## Finding the pressure that gives Sc2TiPbO6 (R32) a target minimum direct gap

At which pressure does the minimum direct gap of Sc2TiPbO6 (R32) come to 1.685 eV, within 0.007 eV? Calculations with rVV10 in Quantum ESPRESSO answer this. The data set covers 0, 3, 6 and 9 GPa and no intermediate settings.

Starting at 0 GPa gives a value of 1.826 eV. With the first run at an extreme setting and a result above the target, there is no room to go further out. The search continues with 6 GPa and obtains 1.728 eV.

Drawing a straight line through the last two results puts the target near 8.6 GPa. The closest setting on offer, 9 GPa, gives 1.681 eV. That result is close enough to 1.685 eV, and the search stops after three runs.